## Sn3SeS5 (P3m1): setting the volume per atom by biaxial strain in the (0001) plane

Search log for Sn3SeS5 (P3m1): which biaxial strain in the (0001) plane gives a volume per atom of 23.268 Å³, with a tolerance of 0.030 Å³? Each point is a PBE+D3(BJ) calculation in VASP 6.6.1. Runs can be done at -0.75, 0, +0.75 and +1.5 % only.

The search starts at 0 %, which gives 23.016 Å³. With the value too low and the fact that stretching a crystal usually gives it more volume, +1.5 % is the next setting to run. It yields 23.362 Å³. Fitting a straight line to the last pair of runs points to about +1.09 %. At +0.75 %, the nearest setting on offer, the result is 23.196 Å³. Closing this search with no hit. Best result is 23.196 Å³ from +0.75 %. The target, 23.268 Å³, falls between the results for the adjacent settings +0.75 % and +1.5 %, and a straight line between them would reach it near +1.08 %.

All runs described above are listed below in the order they were made.

```
strain (%)  volume per atom (Å³)
0                         23.016
1.5                       23.362
0.75                      23.196
```